Crystals of three elements selected by their mean nearest-neighbour distance

The aim is to find, among 9 crystals of three elements, a crystal with a mean nearest-neighbour distance of 2.0702 Å, allowing 0.0200 Å. Calculations with PBEsol in Quantum ESPRESSO are done for one candidate after another. We start from the mean atomic mass of the candidates, which is known and listed here.

```
candidate        mean atomic mass (u)
La4PtO8 (Cmmm)                  67.59
NbRu2Mo (P4mm)                  97.75
Sc2BC2 (I4/mmm)                 24.95
ScNbO4 (Pmn2_1)                 33.64
Ti5WC3 (Cm)                     51.02
Y2SbP (P4/mmm)                  82.64
TaNbC2 (C2/m)                   74.47
Co2AgIr (Pmmm)                 104.49
In2PN (P-3m1)                   68.66
```

Within crystals of three elements, earlier results link a higher mean atomic mass to a larger mean nearest-neighbour distance in most cases, which offers a guide for the search.

1. Starting with Sc2BC2, we obtain a mean nearest-neighbour distance of 1.7744 Å.
2. As the value is too low, the next candidate should have a higher mean atomic mass. For Ti5WC3, with 51.02 u, the calculation gives 2.0761 Å.

The search thus ends with this crystal, which matches the target of 2.0702 Å within the tolerance. In total it took two runs.